## Finding the share of S replaced by Te that gives AsS2 (P2_1) a chosen gap between filled and empty levels

At what share of S replaced by Te does the gap between filled and empty levels of AsS2 (P2_1) reach 0.985 eV, within 0.010 eV? We answer this with calculations using rVV10 in VASP 6.6.1. Only the following settings are available for runs: 0, 2.08, 3.12 and 6.25 %.

The first run, at 6.25 %, gives 0.934 eV. An initial calculation at the limit of the range gave a value below the target. Only settings in one direction are therefore left, and 2.08 % follows with 0.989 eV.

We have reached the target of 0.985 eV within the tolerance, which ends the search. An interpolation between the runs places the exact value of 0.985 eV at about 2.38 %.